**Search over pressure for a target lattice parameter a in Tc (hcp)**

For Tc (hcp), runs with CHGNet 0.3.0 in the chgnet package search for the pressure that brings the lattice parameter a to 2.752 Å, within 0.003 Å. At settings other than 0, 5, 10 and 20 GPa, no runs can be done.

The search begins at 0 GPa, with a result of 2.764 Å. The value so far is too high. Since pressure usually shortens the lattice parameters, the next run moves to 10 GPa, which gives 2.740 Å. Drawing a straight line through the last two points puts the target near 5.0 GPa, so 5 GPa comes next and gives 2.751 Å. This falls within the tolerance, so the search for 2.752 Å ends with three runs.